My aim was to find a crystal among 10 crystals that contain germanium with a volume per atom of 23.3 Å³, allowing a deviation of 0.5 Å³. Each candidate was calculated separately with PBEsol in VASP. Since the mean atomic mass was already available for all candidates, I collected it in this table.

| candidate | structure | mean atomic mass (u) |
|---|---|---|
| Sr2Au3PdGe4 | Ibam | 116 |
| Cd2GeSnP4 | P1 | 68 |
| GeSe2 | rutile | 77 |
| VSiGe | F222 | 51 |
| Ge2Sn2Te3S | Pmmm | 100 |
| Li2La2Si2Ge | Cmc2_1 | 60 |
| Ti2Ta2Si3Ge | Pmmm | 77 |
| Hf2TiGeO8 | P2/m | 50 |
| Li4ZnGeO4 | C2/m | 23 |
| CdCu2GeS4 | I-42m | 55 |

Among crystals that contain germanium, a higher mean atomic mass mostly goes with a larger volume per atom, according to earlier results. This helped me decide which candidate to try.

The search started with Ge2Sn2Te3S, whose volume per atom turned out to be 26.7 Å³.

Since the result was above the target, I moved to a lower mean atomic mass and tried GeSe2 (77 u), which gave 23.2 Å³.

This crystal is the one I was looking for, so the search ended there.